# Finding the biaxial strain in the (0001) plane that gives HfTe2 (CdI2 type) a chosen density

At which biaxial strain in the (0001) plane does the density of HfTe2 (CdI2 type) reach 8.13 g/cm³, within 0.02 g/cm³? This is answered by calculations with PBE+D3(BJ) in GPAW. Within this protocol, a run can be made at each of 0, +1.2, +2.4 and +3.6 %, and at no setting outside this list.

Run 1 is made at 0 %. It gives 8.44 g/cm³. So far the result is too high. It is known that stretching a crystal usually lowers its density. The search therefore continues with +1.2 %, and the calculation returns 8.29 g/cm³.

The last two runs, joined by a straight line, point to roughly +2.5 %. The closest setting that can be used is +2.4 %, and it yields 8.14 g/cm³. That is within the tolerance, and no further run is needed.